Finding a wanted mean nearest-neighbour distance among crystals that contain rubidium

Here we go through 11 crystals that contain rubidium, calculating the mean nearest-neighbour distance of one at a time with PET-OMat-S in UPET 0.3.1, until one reaches 2.20 Å within 0.04 Å. Below, each candidate is shown with its mean atomic mass, which is known beforehand.

```
candidate  structure  mean atomic mass (u)
RbVBr3      P6_3/mmc                 75.22
RbKSeBr6       I-4m2                 75.88
RbKCd2F6       Fm-3m                 46.34
Rb2TeCl6       Fm-3m                 56.80
RbKBaSr5        Amm2                 87.50
Rb2Li2SeS       Pmm2                 49.31
Cs2RbBiF6      Fm-3m                 67.43
RbCl       rock salt                 60.46
Rb3GaP2         C2/c                 64.68
RbTiCuN2       P-4m2                 44.98
RbBr       rock salt                 82.69
```

Earlier results for crystals that contain rubidium show that those with a higher mean atomic mass mostly have a larger mean nearest-neighbour distance. This guides the choice of candidates.

Our first choice is RbKSeBr6, with a result of 2.87 Å. Since the value is too high, we move to RbCl, which has a lower mean atomic mass (60.46 u). The result is 3.35 Å. With RbCl, we moved away from the target, which the rule of thumb did not predict. The mean atomic mass alone does not decide the outcome. The search continues. We need a lower value, so we choose RbTiCuN2 with its lower mean atomic mass of 44.98 u. It gives 2.22 Å. The search ends with RbTiCuN2, which gives 2.22 Å. This took three runs.